Using WC in SIESTA, we calculated the minimum direct gap of one candidate at a time, looking among 11 crystals of three elements for a value of 3.433 eV within 0.070 eV. The calculations started from structures that had been relaxed with PBEsol.

Before any runs were made, the mean atomic mass of every candidate was available, and the table listed it.

```
candidate  structure  mean atomic mass (u)
Mg3B2O6         Pnnm                  17.3
CuScO2          R-3m                  35.1
ScGaN2          R-3m                  35.7
ScAlN2          P3m1                  25.0
K2BaS2         P-3m1                  55.9
LiNbO3           R3c                  29.6
ScInN2          R-3m                  46.9
TiSiO4            C2                  23.3
SrGa2As2      P2_1/c                  75.4
ZrHfO4            Pc                  55.6
ZrTiO4          Pnc2                  33.8
```

Earlier data on crystals of three elements showed a higher mean atomic mass mostly paired with a smaller minimum direct gap. The next candidate was chosen with this in mind.

The first candidate was ZrTiO4, whose minimum direct gap came out as 3.146 eV.

The last value fell short of the target, so LiNbO3, with its lower mean atomic mass of 29.6 u, was calculated next, giving 3.421 eV.

This crystal fell within the tolerance, so the search was complete after two runs.